We searched for the pressure at which the density of states near the Fermi level of Sc (hcp) equals 1.856 states/eV per atom to within 0.006 states/eV per atom. All runs used PBEsol as implemented in the unnamed plane-wave code. No setting other than 0, 1.5, 3 and 4.5 GPa is accessible to the calculations.

The initial run at 0 GPa resulted in 1.935 states/eV per atom. Starting at the limit of the range, the first run gave too high a value. The remaining settings all lie on one side of it. Of these, 1.5 GPa comes next. Its run gives 1.892 states/eV per atom.

The last two runs define a straight line that meets the target at roughly 2.8 GPa. The nearest setting we could use was 3 GPa, and it gave 1.855 states/eV per atom. This lies within the tolerance of the target value. No further runs are needed.